We have 12 crystals of space group P1, and we want the one whose formation energy comes to -2.74 eV/atom, give or take 0.10 eV/atom. Each candidate gets its own HSE06 calculation in the unnamed code. Here is the volume per atom for each candidate, known from earlier calculations:

```
candidate       volume per atom (Å³)
Zn2HgS3                       19.814
In2Cu2TeSeS2                  24.450
ScAlCu2SeS3                   20.713
Al5Ga2InSb4As4                27.295
ZnCu2GeTe3Se                  26.114
Zn3Be3Te4Se2                  23.658
AlTlCu2SeS3                   21.246
Al5GaIn2Sb4As4                27.996
Ta3VO10                       11.612
ZrTiV2O8                      10.483
Zn2HgTe3                      27.851
Sr4Ca2Li3Pt3                  31.566
```

For crystals of space group P1, earlier results suggest that a larger volume per atom mostly goes with a higher formation energy. That tells us which candidate to try.

We start with AlTlCu2SeS3, and its formation energy comes out as -0.62 eV/atom. Too high. ZrTiV2O8, whose volume per atom is 10.483 Å³, is smaller in volume per atom and gives -2.95 eV/atom. If we draw a straight line through the last two points, the target sits near a volume per atom of 11.453 Å³. The nearest remaining candidate is Ta3VO10, at 11.612 Å³, which gives -2.74 eV/atom. Ta3VO10 meets the target with -2.74 eV/atom. That took three runs.